We search 13 crystals of space group R-3m for a volume per atom of 13.6 Å³. The tolerance is 0.7 Å³. Candidates are calculated one after the other with r2SCAN in GPAW 26.7.0.

The table lists the mean atomic mass of each candidate, which is already known.

```
candidate  mean atomic mass (u)
LiHF2                     11.49
YTlS2                     89.35
Ru2N                      72.05
MgGeO2                    32.23
TaVSi2                    72.02
LaTlS2                   101.85
ZnAg                      86.62
HgPbTe2                  165.75
Hf8C5                    114.46
NbMo3                     95.19
CsIrS2                    97.31
YTlSe2                   112.81
AlAu                     111.98
```

The choice follows a trend from earlier results for crystals of space group R-3m: where the mean atomic mass is higher, the volume per atom is mostly larger.

We start with NbMo3. It gives 16.2 Å³.

Since the value is too high, we try ZnAg. Its mean atomic mass of 86.62 u is lower. The result is 15.8 Å³.

Too high, so a crystal with a lower mean atomic mass is tried: Ru2N, at 72.05 u, which gives 11.0 Å³.

The search ended without a match. The results so far and the search rule place the wanted mean atomic mass between 72.05 u and 86.62 u. No untried candidate falls in that range. The closest result was that of ZnAg, at 15.8 Å³.